# Finding the biaxial strain in the (10-10) plane that gives TaCu3Te3Se (R3m) a chosen strain normal to the plane

Calculations with PBEsol in GPAW 26.7.0 are used to find the biaxial strain in the (10-10) plane at which the strain normal to the plane of TaCu3Te3Se (R3m) comes to -0.760 %, within 0.100 %. The choice is limited to -2.4, -1.2, +1.2 and +2.4 %, since these are the only settings at which runs can be made.

The result of the first run, at +2.4 %, is -1.359 %.

Here the value is too low, and a crystal that is stretched in a plane usually gets thinner across it. This points to +1.2 % as the next setting, which yields -0.693 %.

Since this falls within the tolerance, the search is complete after two runs.

By interpolation between the runs, the setting for exactly -0.760 % is about +1.32 %.